We are looking among 13 films that contain oxygen for one with an electron affinity of 5.13 eV, to within 0.20 eV. Each candidate is calculated separately with optB88-vdW in CP2K. Before starting, it helps to have the band gap of each candidate at hand. These values come from earlier calculations:

```
candidate              crystal structure                    film  band gap (eV)
HfSnO4(100)                         Cmmm                  10.2 Å            0.9
TiO2(100)                       I4_1/amd                   5.7 Å            2.1
LiNbO3(0001)                         R-3                   9.5 Å            3.9
LaCO(010)                           C2/m                   5.9 Å            2.8
GeO2(001)                              –   9 Å, O at the surface            2.0
ZnWO4(001)                          P2/c                   7.4 Å            2.8
Y6Sc3Al3Se4O14(11-20)                  –  8 Å, Se at the surface            2.4
Y2ScAlO6(11-20)                        –   8 Å, O at the surface            3.6
Ge5S2O8(001)                           –   9 Å, S at the surface            1.5
HfO2(001)                         P2_1/c                  10.3 Å            3.7
Y6Sc3Al3S4O14(11-20)                   –   8 Å, S at the surface            3.0
ZrTiO4(001)                     P2_12_12                  11.4 Å            2.5
ZrO2(100)                       P4_2/nmc                   7.2 Å            3.4
```

A useful guide for films that contain oxygen: in earlier results, a larger band gap mostly came with a smaller electron affinity. We choose candidates with this in mind.

First up is ZrO2(100), with a result of 2.92 eV.

Below target, so we go to GeO2(001), whose band gap is smaller at 2.0 eV. Result: 6.17 eV.

From the two latest results, a straight line gives a band gap of roughly 2.4 eV. Among those left, Y6Sc3Al3Se4O14(11-20) is nearest with 2.4 eV, and its result is 4.55 eV.

A straight line through the last two results puts the target at a band gap of about 2.3 eV. Of the candidates left, TiO2(100) comes nearest (2.1 eV), and it gives 5.08 eV.

That meets the target of 5.13 eV within the tolerance, and the search stops here.